## Finding the share of Si replaced by Ge that gives Si2Sn (Cm) a target lattice parameter a

For Si2Sn (Cm), the lattice parameter a should come to 18.40 Å, within 0.03 Å. Calculations with PBEsol in GPAW determine the share of Si replaced by Ge needed. Calculations are available only at the following settings: 0, 12.5, 62.5, 75 and 100 %.

A first calculation at 75 % yields 18.25 Å.

The value is below the target, but the direction is not yet known, so we try 12.5 %. This gives 17.94 Å.

The last step went the wrong way, so 100 %, on the other side, comes next. It gives 18.40 Å.

That falls within the tolerance, which ends the search. It took three runs in total.